Which of 9 crystals that contain potassium has an elastic constant C11 of 21 GPa, within 3 GPa? The elastic constant C11 is calculated with PBEsol in VASP for one candidate at a time.

The volume per atom of each candidate is known from earlier calculations:

```
candidate,structure,volume per atom (Å³)
K2Pt,antifluorite,35.0
KZn4As3,P4/mmm,21.3
K5AgTe3,P-62m,42.6
CsKMgS2,P-4m2,29.8
KTlBr2,P-3m1,35.4
K2TaAsO6,Fm-3m,11.4
K3NaS2O8,P-3m1,14.5
K3Sb,P6_3/mmc,41.9
KAuF4,I4/mcm,17.2
```

The choice relies on earlier results for crystals that contain potassium: where the volume per atom is larger, the elastic constant C11 is mostly lower.

Starting with CsKMgS2, the calculation gives 37 GPa. Above target. K2Pt, whose volume per atom is larger at 35.0 Å³, gives 30 GPa. The last two results, joined by a straight line, place the target near a volume per atom of 41.7 Å³. K3Sb, with 41.9 Å³, is closest of those left. Result: 25 GPa. Too high. Next is K5AgTe3, with the larger volume per atom of 42.6 Å³, giving 23 GPa. This crystal matches the target of 21 GPa. The search ends after four runs.